### The share of Br replaced by I at which CsBr (CsCl type) reaches a target volume per atom

Which share of Br replaced by I yields a volume per atom of 47.22 Å³ (within 0.40 Å³) for CsBr (CsCl type)? We answer with PBE calculations in VASP. Runs are possible at 0, 25, 50, 75 and 100 %, and at no other setting.

We begin with 75 %. The result is 49.01 Å³. The result lies above the target. To find the direction, we run at 25 %, which yields 44.77 Å³. A straight line through the last two runs reaches the target at about 54 %. The nearest available setting, 50 %, gives 46.98 Å³. The result meets the target 47.22 Å³ within the tolerance, and we stop here after three runs.